Which of these 10 crystals of four elements has an elastic constant C12 of 121 GPa, within 4 GPa? To find out, we calculate the elastic constant C12 candidate by candidate, with PET-OMat-S in UPET 0.3.1.

The table below summarizes the mean nearest-neighbour distance of each candidate, taken from earlier calculations.

```
candidate	structure	mean nearest-neighbour distance (Å)
Al2NiAgRu	I4mm	2.56
AlTlAsP	P3m1	2.52
K2Mg2BiSb	P4mm	3.21
LuMgGa3In3	P-4m2	3.08
KLiMoN2	P-4m2	2.16
TiRu2BiO6	R3	2.04
Ta2Nb2WP5	R-3m	2.49
TiNbAl2Cu4	P4/mmm	2.61
BaCaLi2Sb2	P-3m1	3.03
Hf2AlAsTe2	P-4m2	2.83
```

In earlier results for crystals of four elements, crystals whose mean nearest-neighbour distance is larger mostly have an elastic constant C12 that is lower. This gives us a reasonable order in which to try the candidates.

The first candidate is TiRu2BiO6, and its elastic constant C12 comes out as 173 GPa. This is too high, so we turn to a crystal with a larger mean nearest-neighbour distance: Ta2Nb2WP5, whose mean nearest-neighbour distance is 2.49 Å. It gives 122 GPa. That matches the target of 121 GPa, so this is the crystal we wanted, and the search is complete after two runs.